Target: a density of 6.261 g/cm³ ± 0.010 g/cm³ for Sc2TaNbSe6 (R3). Runs with PBE in VASP vary the pressure until the target is met. Runs are possible only at 0, 0.5, 1 and 2 GPa.

Starting at 0.5 GPa, the calculation returns 6.212 g/cm³. Because pressure raises the density, a value that is too low calls for a step toward 1 GPa. That run yields 6.263 g/cm³. That is within the tolerance. The search ends after two runs.